Calculations with PBE+D3(BJ) in GPAW 26.7.0 are used to locate the biaxial strain in the (0001) plane at which TaMo3Se8 (P-6m2) has an in-plane stress of 3.4 GPa, within 0.3 GPa. Calculations are available only at -1.6, -0.8, +0.8 and +1.6 %.

A first calculation at -0.8 % yields -1.8 GPa. So far the value is too low. It is known that more stretching needs more tensile stress. The next run accordingly used +0.8 % and obtained 1.7 GPa. A straight line through the previous two results crosses the target at about +1.58 %. Taking the nearest available setting, +1.6 %, yields 3.3 GPa. With this result inside the tolerance, the search is complete.